This search looked for the biaxial strain in the (0001) plane that brought the volume per atom of Sc3GaN4 (R-3m) to 10.1 Å³, within 0.1 Å³, using MACE-MPA-0+D3(BJ) calculations in MACE 0.3.16. No runs were possible at settings other than -3.6, -2.4, -1.2 and 0 %.

The search began at 0 %, which gave 10.7 Å³.
The last value was too high. The next setting, -2.4 %, was taken from the side indicated by the fact that stretching a crystal usually gives it more volume, and the run gave 10.3 Å³.
A linear estimate from the last two runs put the target at about -3.6 %, so the next run was at -3.6 %, the closest setting available. It gave 10.1 Å³.
That value was close enough to 10.1 Å³, and the search stopped there, having taken three runs.